## Finding the biaxial strain in the (100) plane at which Ga8As3P5 (Pm) reaches a target density

At which biaxial strain in the (100) plane does the density of Ga8As3P5 (Pm) come to 4.14 g/cm³, within 0.01 g/cm³? This was determined from GFN1-xTB calculations in tblite. Only the settings 0, +0.5, +1 and +1.5 % are accessible in the present set of runs.

A first calculation at +1 % results in 4.17 g/cm³.

At this stage the result was too high. It is known that stretching a crystal usually lowers its density, so +1.5 % was chosen next, giving 4.14 g/cm³. The result agrees with the target of 4.14 g/cm³ within the tolerance, so the search stopped here.